### Finding a crystal with a set volume per atom among crystals of space group Cm

Which of 14 crystals of space group Cm has a volume per atom of 24.7 Å³, within 0.8 Å³? Candidates are calculated one at a time, using PET-OMAD-S in UPET.

The table below gives the known mean atomic mass of each candidate.

```
candidate     mean atomic mass (u)
Al3Ga3InSb7                     90
Mg2ZnCdTe4                      92
Al5As3P2                        42
Cu2SnS3                         57
Si9GeC2                         29
Mg3ZnSe2S2                      45
Ga2CdSnSb4                     107
Sc2AlGaIn2N6                    42
Al3SbPN                         41
Ga5Sb2As3                       82
Mg3CdTe4                        87
Al2Ga3BN6                       30
Ga5InSb5As                      96
Zn3CdHgTe5                     115
```

For crystals of space group Cm, mean atomic mass and volume per atom tend to rise together. Earlier results show a higher mean atomic mass mostly paired with a larger volume per atom. This steers the choice.

The opening candidate, Ga5InSb5As, yields 28.4 Å³. Too high. Ga5Sb2As3, with a lower mean atomic mass of 82 u, comes next. It yields 24.9 Å³. The result for Ga5Sb2As3 is 24.9 Å³, which meets the target. The search is done.